### The pressure needed for a given volume per atom of Te (P3_221)

At which pressure does the volume per atom of Te (P3_221) reach 31.3 Å³, within 0.1 Å³? Calculations with PBE+D3(BJ) in GPAW answer the question. Calculations are available only at 0, 0.5, 1 and 1.5 GPa.

Starting at 0 GPa, the result is 31.7 Å³.

The value found up to this point is too high. Pressure lowers the volume per atom, so the search moves to 0.5 GPa, where the result is 31.3 Å³.

This meets the target of 31.3 Å³ within the tolerance, which ends the search.